# Selecting from crystals that contain arsenic by maximum zone-centre phonon frequency without LO shift

The maximum zone-centre phonon frequency without LO shift is to be 419.8 cm⁻¹, within 5.0 cm⁻¹, for one of 9 crystals that contain arsenic. Candidates are calculated singly with LDA, using CP2K.

The following table lists the bulk modulus for each candidate, taken from earlier calculations.

```
candidate   structure  bulk modulus (GPa)
SnAs        rock salt                76.1
Al4As3P           R3m                77.7
In4Sb2AsP         I-4                54.6
Al2GaSb2As       Imm2                60.9
TiAsCl           P3m1                39.5
AlGa2As3        I-4m2                73.8
GaAlAs2          P3m1                74.0
Al2GaAs2P       I-4m2                78.9
AlInAsP          Pmm2                73.0
```

We are guided by earlier results for crystals that contain arsenic: where the bulk modulus is higher, the maximum zone-centre phonon frequency without LO shift is mostly higher as well. The calculation for AlInAsP, taken first, gives 406.6 cm⁻¹. Since the value falls short of the target, we choose a higher bulk modulus: GaAlAs2 (74.0 GPa), which gives 362.8 cm⁻¹. GaAlAs2 does not follow the rule of thumb: its result lies further from the target. Other factors besides the bulk modulus matter, and we continue. Since the value falls short of the target, we choose a higher bulk modulus: Al2GaAs2P (78.9 GPa), which gives 423.0 cm⁻¹. That matches the target within the tolerance, and the search is complete after three runs.